### Finding the biaxial strain in the (100) plane at which MoB (Cmcm) reaches a given density

To find the biaxial strain in the (100) plane that gives MoB (Cmcm) a density of 8.466 g/cm³ within 0.008 g/cm³, I ran r2SCAN calculations in VASP. Settings other than -0.5, 0, +0.5 and +1 % cannot be run.

At −0.5 %, the first run gives 8.634 g/cm³. The value so far is too high. Since stretching a crystal usually lowers its density, the next run was +0.5 %, which gave 8.524 g/cm³.

A straight line through the last two runs reaches the target at about +1.03 %. The nearest available setting is +1 %, which gives 8.469 g/cm³. This lies within the tolerance of the target, which ends the search.